### The volume per atom needed for a chosen pressure in La (diamond)

For La (diamond), which volume per atom brings the pressure to 1.6 GPa, within 0.5 GPa? We calculate it with revPBE, using VASP. Any run has to use one of 33.609, 36.664, 39.72, 41.247 and 42.775 Å³. Settings in between are not available.

At 39.72 Å³ the result is −1.3 GPa.

The current value is too low, and a smaller volume means a higher pressure. So the next run uses 33.609 Å³. The result is 7.0 GPa.

Fit a straight line to the last two results and the target lands at roughly 37.6 Å³. At 36.664 Å³, the nearest setting, we get 1.7 GPa.

That is inside the tolerance. No further runs are needed.

For reference, the table collects all runs from above in the order they were carried out.

| volume per atom (Å³) | pressure (GPa) |
|---|---|
| 39.72 | −1.3 |
| 33.609 | 7.0 |
| 36.664 | 1.7 |